Density of states near the Fermi level of CaTi2Pb2 (P4/nmm) versus pressure: search for a target value

Target: a density of states near the Fermi level of 1.62 states/eV per atom for CaTi2Pb2 (P4/nmm), within 0.01 states/eV per atom. The pressure is varied, and each run is calculated with PBEsol in VASP. Only the settings 0, 2, 4 and 8 GPa are accessible to the calculations.

A first run at 2 GPa gives 1.65 states/eV per atom. This lies above the target. To find the direction, a second run is made at 8 GPa, which gives 1.55 states/eV per atom. A straight line through the last two runs reaches the target at about 3.8 GPa. The nearest available setting, 4 GPa, gives 1.62 states/eV per atom. This satisfies the target within tolerance, and the search ends.